The search determines the biaxial strain in the (0001) plane at which the mean nearest-neighbour distance of GaInP2 (P3m1) reaches 2.3947 Å to within 0.0020 Å, using r2SCAN calculations in VASP. The computed data cover only the settings -4.5, -3, -1.5 and 0 %.

At 0 % the result is 2.4217 Å. The result is too high, and because stretching a crystal usually moves its atoms apart, the correction points toward -1.5 %. The run there gives 2.4087 Å. A straight line through the last two runs reaches the target at about -3.1 %, and the nearest available setting, -3 %, gives 2.3958 Å. This is within the tolerance of the target, and the search ends.